At which strain along [0001] under uniaxial stress does the transverse strain of K4SeS (R-3m) reach -0.3 %, within 0.1 %? We answer this with calculations using r2SCAN+D4 in VASP. One practical point before we go on: calculations can be done only at -1.6, -0.8, +0.8 and +1.6 %.

For a start, we try +1.6 %, which gives -0.5 %. The value so far is too low. Since a crystal that is stretched in one direction usually shrinks across it, the next run uses +0.8 %, and it gives -0.2 %. That meets the target: at +0.8 %, the value is -0.2 %. We needed two runs to get here.